The goal is to find the biaxial strain in its plane at which the band gap of ZrSeS (single layer) comes to 0.915 eV, give or take 0.030 eV. The tool for this is r2SCAN, run in GPAW 26.7.0. The calculations could be run only at -1.5, 0, +1.5 and +3 %.

At +1.5 %, the first calculation yields 1.301 eV.
So far the value is too high. To learn which way to move, we also run at +3 %. That gives 1.459 eV.
Following a straight line through the last two points leads to about -2.2 %. The nearest setting on offer is -1.5 %, and it yields 0.931 eV.
This result is close enough to the target of 0.915 eV. The search is over after three runs.